A target elastic constant C13 among crystals of space group P6_3/mmc that contain aluminium

I wanted one of 8 crystals of space group P6_3/mmc that contain aluminium with an elastic constant C13 of 63 GPa, within 3 GPa. The candidates were calculated one by one with SevenNet-0 in SevenNet. From earlier calculations we already know the mean nearest-neighbour distance of every candidate:

```json
[
  {"candidate": "AlInSe3", "mean nearest-neighbour distance (Å)": 2.577},
  {"candidate": "Mg4ScAlO7", "mean nearest-neighbour distance (Å)": 1.968},
  {"candidate": "Zn4AlInO7", "mean nearest-neighbour distance (Å)": 1.981},
  {"candidate": "ZnAl3", "mean nearest-neighbour distance (Å)": 2.791},
  {"candidate": "Zn2Al2O5", "mean nearest-neighbour distance (Å)": 1.939},
  {"candidate": "Ta3Al3C5", "mean nearest-neighbour distance (Å)": 2.073},
  {"candidate": "AlInS3", "mean nearest-neighbour distance (Å)": 2.441},
  {"candidate": "AlInTe3", "mean nearest-neighbour distance (Å)": 2.814}
]
```

For crystals of space group P6_3/mmc that contain aluminium, earlier results suggest that those with a larger mean nearest-neighbour distance mostly have a lower elastic constant C13. That helps narrow down which candidate to try.

The first calculation is for AlInTe3. It gives 30 GPa. That's too low, so next is a crystal with a smaller mean nearest-neighbour distance: AlInS3, at 2.441 Å. It gives 55 GPa. Since the result is below the target, I picked a crystal with a smaller mean nearest-neighbour distance, Ta3Al3C5 with 2.073 Å, and got 132 GPa. After three runs, I have to report that the search came up empty. The results and the search rule both point to a mean nearest-neighbour distance somewhere between 2.073 Å and 2.441 Å, and there's no untried candidate in that interval. AlInS3's value of 55 GPa was the nearest we got.